## Finding among crystals that contain platinum a crystal with a given phonon-limited resistivity at 300 K

To find which of 17 crystals that contain platinum reaches a phonon-limited resistivity at 300 K of 18.91 μΩ cm within 0.90 μΩ cm, the candidates are calculated in turn with r2SCAN in the unnamed plane-wave code. The table below lists the Drude plasma energy of each candidate, taken from earlier calculations.

| candidate | structure | Drude plasma energy (eV) |
|---|---|---|
| ZnPt3 | Cu3Au type | 6.59 |
| Pt5Mo | P-62m | 3.91 |
| AlCuPt2 | P4/mmm | 4.36 |
| Cu3AgPt2 | P3m1 | 7.06 |
| YPt3 | Cu3Au type | 5.01 |
| CuPt | R-3m | 7.22 |
| Pt3Ru | P4/mmm | 7.07 |
| PtIr | R-3m | 8.59 |
| PtSnSb | Pmn2_1 | 4.81 |
| TaAlCoPt | P4mm | 4.59 |
| PtRu2 | P-62m | 5.66 |
| Al3Ni2Pt | P4/mmm | 6.77 |
| CuPt3 | Cmmm | 7.48 |
| PtRhSi | half-Heusler | 7.17 |
| Al2NiPt | Heusler | 7.42 |
| Ga2Pt | antifluorite | 8.48 |
| Pt2Sn | I4/mmm | 7.62 |

Earlier results for crystals that contain platinum show that those with a higher Drude plasma energy mostly have a lower phonon-limited resistivity at 300 K. The next candidate is chosen with this in mind. The first crystal to be calculated is Cu3AgPt2, and the result is 3.63 μΩ cm. Since the value is too low, a candidate with a lower Drude plasma energy is chosen next. This is YPt3, whose Drude plasma energy is 5.01 eV, and its result is 13.87 μΩ cm. The last two results, joined by a straight line, meet the target at a Drude plasma energy of about 4.00 eV. Of the remaining crystals, Pt5Mo (3.91 eV) is closest. It gives 53.17 μΩ cm. By a straight line through the two latest results, the target lies near a Drude plasma energy of 4.87 eV. So next is PtSnSb, at 4.81 eV: 18.53 μΩ cm. That meets the target of 18.91 μΩ cm within the tolerance, and the search stops after four runs.